The search determines the share of Ge replaced by Si at which the band gap of Ge3N4 (I-43d) reaches 2.84 eV to within 0.10 eV, using PBEsol calculations in GPAW 26.7.0. The computed data cover only the settings 0, 16.7, 50, 83.3 and 100 %.

Run one, at 0 %, gives 1.77 eV. A value below the target at the outermost setting leaves settings on one side only. The next, 16.7 %, yields 2.12 eV. A linear estimate places the target at about 51 %. The run at the nearest setting, 50 %, yields 2.83 eV. This meets the target within the tolerance and concludes the search.